For SiCO4 (Cmmm), the pressure yielding a density of 3.895 g/cm³ to within 0.010 g/cm³ is sought. rev-vdW-DF2 calculations with VASP 6.6.1 are used for this purpose. The search was confined to the discrete settings 0, 2, 4 and 8 GPa.

An initial run at 4 GPa yields 3.968 g/cm³. The value obtained so far was too high. Since pressure raises the density, the search was moved to 0 GPa, where 3.800 g/cm³ was obtained. From a straight line through the two most recent results, the target is expected at about 2.3 GPa. At 2 GPa, the nearest available setting, 3.892 g/cm³ is obtained. With this value, the target of 3.895 g/cm³ is reached within the tolerance after three runs, and the search was stopped.

Every run is reported in the table below in the order in which it was made.

```
pressure (GPa)  density (g/cm³)
4                         3.968
0                         3.800
2                         3.892
```